The minimum direct gap of ZrTiPb2O6 (P4mm) as a function of biaxial strain in the (110) plane

I sought the biaxial strain in the (110) plane at which the minimum direct gap of ZrTiPb2O6 (P4mm) comes to 2.822 eV with a tolerance of 0.010 eV, running PBEsol calculations in Quantum ESPRESSO at several settings. The available data are limited to the settings -3.6, -2.4, -1.2 and 0 %.

A first calculation at −2.4 % yields 2.666 eV. The result falls short of the target. To learn which way to proceed, I ran a second calculation at 0 %, with the result 2.823 eV. With this result inside the tolerance, no further runs are needed. The search took two runs. An interpolation between the runs puts the setting for exactly 2.822 eV at roughly −0.02 %.